Effective electron mass across crystals that contain tin

Among 11 crystals that contain tin, I searched for one with an effective electron mass of 0.26 mₑ, within 0.02 mₑ. The calculations used r2SCAN in VASP 6.6.1, one candidate per run. The structures were not relaxed with the method used here. That step was done with LDA.

The band gap of every candidate is already known from earlier calculations. I have listed them below.

```
candidate              band gap (eV)
ZrSnPb2O6 (P4mm)               2.816
ZrSnPb2O6 (R3m)                3.504
ZrGe2SnO6 (P4/mmm)             1.962
Ge5SnN8 (I-4)                  2.077
Ca2ZrSnO6 (P4/mmm)             4.549
Ba2ZrSnO6 (P4/mmm)             4.192
BaCaSn2O6 (P4/mmm)             2.508
Hf4TiSi2SnO16 (P-4m2)          4.490
BaSnS2 (P2_1/c)                2.001
BaZrSnPbO6 (Pmm2)              3.857
ZrHf2Si2SnO12 (C2)             4.487
```

The choice was guided by earlier results for crystals that contain tin. In those, a larger band gap mostly came with a larger effective electron mass.

Ca2ZrSnO6 came first. Its effective electron mass is 0.38 mₑ. The value is too high. Next came Ba2ZrSnO6, with a smaller band gap of 4.192 eV. That gives 0.40 mₑ. The rule of thumb doesn't hold for Ba2ZrSnO6. Its result moved away from the target, so band gap is not the whole story. As the value is too high, a candidate with a smaller band gap is selected, namely ZrSnPb2O6 (R3m), with 3.504 eV. Its result is 0.35 mₑ. A straight line through the last two points suggests a band gap of about 2.266 eV. So I took Ge5SnN8, at 2.077 eV, the closest remaining match. That gives 0.21 mₑ. The linear estimate from the last two results points to a band gap near 2.587 eV. The closest remaining candidate is BaCaSn2O6, with 2.508 eV. Its result is 0.25 mₑ. That settles it, after five runs in total.